Candidates: 11 crystals of four elements. The effective electron mass of each is calculated in turn with TASK in VASP 6.6.1 until one reaches 0.314 mₑ within 0.030 mₑ. The crystal structures were relaxed beforehand with a different method, r2SCAN.

Minimum direct gap for each candidate, from earlier calculations:

```
candidate	structure	minimum direct gap (eV)
ZnAlCuSe3	Cm	1.864
BaGaBO4	Pnma	5.837
ZnInCuSe3	Cm	0.690
Ag4SiGeS6	P1	1.886
GaPbBO4	Pnma	4.849
Cu2B2SeS3	C2	2.169
K2TaNbO6	Cm	3.293
BaZrAl2O6	P4/mmm	3.033
SrGaBO4	Pnma	6.019
LuYV2O8	I-4	3.398
Ag2HgSnS4	Ama2	0.420
```

The choice of candidate follows a trend seen in earlier results for crystals of four elements. There, a larger minimum direct gap mostly comes with a larger effective electron mass. The search starts with ZnInCuSe3, which gives 0.115 mₑ. Since the value falls short of the target, ZnAlCuSe3 is chosen next for its larger minimum direct gap of 1.864 eV. Result: 0.187 mₑ. A straight line through the last two results places the target at a minimum direct gap of about 3.935 eV. Of the remaining candidates, LuYV2O8 is nearest, at 3.398 eV, and gives 2.945 mₑ. Joining the last two results by a straight line gives a minimum direct gap of roughly 1.935 eV for the target. The closest candidate left is Ag4SiGeS6, with 1.886 eV. It gives 0.312 mₑ. This crystal meets the target of 0.314 mₑ within tolerance. The search ends after four runs.